Using SIESTA at the WC level, I search 10 crystals that contain strontium for an elastic constant C13 of 25 GPa, with a tolerance of 2 GPa, calculating one candidate at a time.

I start from the mean nearest-neighbour distance values of the candidates, known from earlier calculations and collected in the following table.

```
candidate,structure,mean nearest-neighbour distance (Å)
SrCaPBr,P4/mmm,2.933
SrSi2,CdI2 type,2.664
SrGaCuP2,I-4m2,2.594
SrSb2O6,P-31m,2.094
SrTe2,I4/mcm,3.030
SrLi4N2,I4_1/amd,2.081
SrCaPI,P4/mmm,3.062
SrSe2,I4/mcm,2.708
Sr3ZrTi2O9,P-3m1,2.121
Sr2NbPbO6,P4/mmm,2.214
```

Earlier results for crystals that contain strontium show that those with a larger mean nearest-neighbour distance mostly have a lower elastic constant C13. I use this trend to guide the choice of the next candidate. I start with SrSb2O6, whose elastic constant C13 comes out as 56 GPa. The value lies above the target, so I select SrGaCuP2, with a larger mean nearest-neighbour distance of 2.594 Å. I find 39 GPa. From a linear estimate based on the last two results, I expect the target near a mean nearest-neighbour distance of 3.006 Å. The nearest remaining candidate is SrTe2, at 3.030 Å, which yields 22 GPa. A straight line through the last two results puts the target at a mean nearest-neighbour distance of about 2.953 Å. Of the remaining candidates, SrCaPBr (2.933 Å) comes closest and gives 11 GPa. With SrCaPBr, the value moved away from the target. Evidently the mean nearest-neighbour distance is not the only factor at play. With the result below the target, I move to SrSe2, whose mean nearest-neighbour distance of 2.708 Å is smaller. The calculation gives 25 GPa. This crystal matches the target of 25 GPa within the tolerance, so it is the one I was looking for. The search took five runs.